Finding the biaxial strain in the (0001) plane that gives MgZnSe2 (P3m1) the wanted volume per atom

The task is to determine the biaxial strain in the (0001) plane that brings the volume per atom of MgZnSe2 (P3m1) to 25.73 Å³ ± 0.05 Å³, by calculations with PBE in GPAW. Only the settings -1.6, -0.8, 0, +0.8 and +1.6 % can be computed.

The search begins at 0 %, which gives 25.22 Å³.

The current result is too low, and stretching a crystal usually gives it more volume. This points to +1.6 % as the next setting. The run there gives 25.73 Å³.

This is within the tolerance, and the search ends.